This section records a search among 10 crystals of space group P-3m1 for one with a Debye temperature of 211 K, with a tolerance of 10 K. Candidates are calculated one after another with SevenNet-0 using SevenNet 0.13.0. The following table lists the mean nearest-neighbour distance of the candidates, drawn from calculations carried out earlier.

```json
[
  {"candidate": "SnPb2Se3", "mean nearest-neighbour distance (Å)": 3.0750},
  {"candidate": "Zr2MoN3", "mean nearest-neighbour distance (Å)": 2.2438},
  {"candidate": "AlGa2F9", "mean nearest-neighbour distance (Å)": 1.8614},
  {"candidate": "Hf2MoN3", "mean nearest-neighbour distance (Å)": 2.2146},
  {"candidate": "Ti5NbN6", "mean nearest-neighbour distance (Å)": 2.1332},
  {"candidate": "Ni2PtSi6", "mean nearest-neighbour distance (Å)": 2.3401},
  {"candidate": "YbYAl2O6", "mean nearest-neighbour distance (Å)": 1.9306},
  {"candidate": "In2Co3", "mean nearest-neighbour distance (Å)": 2.4953},
  {"candidate": "Fe8Ni3Cu", "mean nearest-neighbour distance (Å)": 2.5158},
  {"candidate": "Ti2MoN3", "mean nearest-neighbour distance (Å)": 2.1278}
]
```

Among crystals of space group P-3m1, a larger mean nearest-neighbour distance has mostly gone with a lower Debye temperature in earlier results, and the choice of candidates is guided by this.

Beginning with YbYAl2O6, the result is 439 K. Too high, so the search moves to a larger mean nearest-neighbour distance. Ni2PtSi6, at 2.3401 Å, yields 209 K. The search therefore ends here, after two runs, with this crystal as the answer.